# Locating the number of layers at which GeSe (Pnma) attains a given minimum direct gap

The aim here is to find the number of layers for which GeSe (Pnma) has a minimum direct gap of 0.856 eV, within 0.010 eV, using rev-vdW-DF2 calculations in VASP 6.6.1. Runs are limited to 1, 2, 3 and 4 layers, and no intermediate settings are available.

At 1 layer, the starting point, the result is 1.115 eV. At the extreme setting used first, the value was too high. Settings on one side are therefore the only ones left, and 3 layers was tried next. It gave 0.901 eV. The last step went the right way but not far enough, so the next run is at 4 layers, further on. It gives 0.852 eV. The result is within the tolerance of the target value, so no further runs are needed.